Screening crystals that contain indium for a specified band gap

Task: search 11 crystals that contain indium for a band gap of 0.659 eV within 0.070 eV, running PBE in the unnamed code for one candidate at a time.

From earlier calculations, the candidates have the following values of volume per atom.

| candidate | structure | volume per atom (Å³) |
|---|---|---|
| ScInO3 | P6_3/mmc | 13.17 |
| Al2Ga3InP6 | P1 | 21.71 |
| GaIn2As2N | P3m1 | 23.06 |
| YInN2 | I4/mmm | 13.99 |
| AlGa2InP4 | Pm | 22.20 |
| In2PN | R3m | 21.00 |
| AlGa2InS6 | Cm | 22.36 |
| AlGa2In2P5 | I-4m2 | 23.00 |
| GaIn4Sb5 | R3m | 35.23 |
| La4InSnPb4 | P4/m | 32.50 |
| In4SbAsP2 | R3m | 29.62 |

For crystals that contain indium, earlier results show that those with a larger volume per atom mostly have a smaller band gap, so the choice follows volume per atom.

The first candidate is In4SbAsP2, with a band gap of 0.000 eV. The result is below the target, so we move to a smaller volume per atom and take GaIn2As2N, at 23.06 Å³. Result: 0.000 eV. Too low, so the next pick has a smaller volume per atom: YInN2, 13.99 Å³, giving 0.635 eV. Its value matches 0.659 eV within the tolerance, so this is the crystal looked for.